There are 15 crystals that contain platinum to choose from. We look for one with a mean nearest-neighbour distance of 2.5763 Å, within 0.0100 Å, calculating one candidate at a time with MACE-MPA-0 in MACE 0.3.16. The candidates and their known mean atomic masses appear in the table.

| candidate | mean atomic mass (u) |
|---|---|
| Ni7Pt (Fm-3m) | 75.7 |
| GdPt2Si2 (I4/mmm) | 120.7 |
| Nb6AuPt (Pm-3) | 118.7 |
| PtGe3Se2S2 (Imm2) | 79.4 |
| PtRu7 (P-6m2) | 112.8 |
| Pt3Ru2 (R-3m) | 157.5 |
| MnNi9PtRu (P4mm) | 73.3 |
| Pt2W3Si4 (C2/m) | 117.1 |
| CoPdPt (I4mm) | 120.1 |
| Fe3Ni4Pd4Pt (Pmm2) | 85.3 |
| Hf2Co3Pt3B2 (P4mm) | 114.1 |
| Cu2Pt (P2_1/m) | 107.4 |
| MgHfFe2Pt2 (Imm2) | 117.4 |
| Pd3PtSi4 (Pm) | 78.3 |
| CoPt5Si5Ge (Pm) | 103.9 |

In earlier results for crystals that contain platinum, the mean atomic mass and the mean nearest-neighbour distance mostly rise together, so a higher mean atomic mass points to a larger mean nearest-neighbour distance. This rule informs the choice.

1. We begin with Pd3PtSi4, which gives 2.4494 Å.
2. The value lies below the target. A higher mean atomic mass is called for, and CoPt5Si5Ge, at 103.9 u, gives 2.4121 Å.
3. Against the rule of thumb, CoPt5Si5Ge lies further from the target than before. The mean atomic mass is therefore not the only influence. The search goes on. Since the value is too low, the next candidate should have a higher mean atomic mass. For GdPt2Si2 (120.7 u), the result is 2.5667 Å.

The tolerance is satisfied. The search ends with this crystal.